This section finds the strain along [001] under uniaxial stress at which the transverse strain of ZrTa2Nb3N6 (Cm) comes to 0.397 %, within 0.040 %, using calculations with PBEsol in the unnamed plane-wave code. Calculations are available only at -1.5, -0.75, +0.75 and +1.5 %.

The first run, at +0.75 %, gives −0.185 %. So far the value is too low. It is known that a crystal that is stretched in one direction usually shrinks across it, and this points to −0.75 % as the next setting. The calculation there gives 0.191 %. The last two runs, joined by a straight line, point to about −1.57 %. The nearest setting on offer is −1.5 %. It gives 0.390 %. That is close enough to the target of 0.397 %, and the search stops here.